At which share of Br replaced by Cl does CsPbBr3 (cubic perovskite) attain a mean nearest-neighbour distance of 2.999 Å (tolerance 0.007 Å)? This is addressed with LDA calculations performed in VASP. Calculations are available only at the following settings: 0, 33.3, 66.7 and 100 %.

The first setting, 66.7 %, yields 3.021 Å. This is above the target. A second run at 33.3 % establishes the direction and gives 3.063 Å. The change was in the wrong direction. Reversing to 100 % gives 2.995 Å. The target of 2.999 Å is thus reached within tolerance after three runs.